## CoSn2 (I4/mcm): adjusting share of Sn replaced by Pb to reach a chosen volume per atom

Using PBEsol in the unnamed code, we look for the share of Sn replaced by Pb at which the volume per atom of CoSn2 (I4/mcm) comes to 17.77 Å³, with a tolerance of 0.10 Å³. For this question, the available settings are 0, 25, 50, 75 and 100 %, and we cannot compute any values in between.

We begin with a run at 100 %, which gives 20.14 Å³. I start at one end of the range, and the result is too high. This leaves settings on one side only. With 75 %, the value becomes 19.56 Å³. The last step goes in the right direction but not far enough, so we move on to 50 %. This gives 18.95 Å³. Drawing a straight line through the last two results, we place the target at about 2 %. At 0 %, the nearest setting we can use, the result is 17.74 Å³. Since the value is within the tolerance, the search ends.